Calculations with MACE-MPA-0+D3(BJ) in MACE 0.3.16 were run to find the share of P replaced by Te that brought the distance to the site's neighbours of LiMgP (P-62m) to 2.636 Å within 0.010 Å. The available runs covered 0, 5.56, 11.11 and 16.67 %, and nothing in between or beyond.

At 16.67 %, the initial run yielded 2.854 Å. The initial setting was at one end of the range, and the result was too high. All remaining candidates lay on one side of it. The next run used 11.11 % and gave 2.833 Å. The last step went the right way but not far enough, so the next run was at 5.56 %. It gave 2.828 Å. The result moved toward the target without reaching it. The search continued to 0 %, which gave 2.641 Å. The tolerance was met, and the search ended here.